Searching crystals of space group R3m for a target longitudinal speed of sound

To find which of 15 crystals of space group R3m reaches a longitudinal speed of sound of 7.94 km/s within 0.20 km/s, calculations with PBE in the unnamed code are made candidate by candidate. Already known for each candidate is the mean atomic mass, given in the following table.

| candidate | mean atomic mass (u) |
|---|---|
| CaSiGe | 46.93 |
| Ga5As2P3 | 59.14 |
| YSc2GaN4 | 38.07 |
| LuScPt2Bi2 | 171.34 |
| ZnGaTlO4 | 57.64 |
| GaAlAs2 | 61.64 |
| Mg4Si3SnN8 | 25.77 |
| AlInSbP | 73.63 |
| YSc3AlN5 | 32.08 |
| Zr4SeS7 | 55.69 |
| Cu3AgSO | 57.76 |
| AlBSb2 | 70.33 |
| Ge4TeSe3 | 81.88 |
| In3BAs2P2 | 70.88 |
| CdZnS2 | 60.48 |

Among crystals of space group R3m, a higher mean atomic mass has mostly gone with a lower longitudinal speed of sound in earlier results, and this guides the search.

The search starts with Cu3AgSO, which gives 3.36 km/s. The value falls short, so the choice falls on a lower mean atomic mass: Mg4Si3SnN8 (25.77 u) yields 7.93 km/s. The crystal thus meets the target within the tolerance, and the search ended.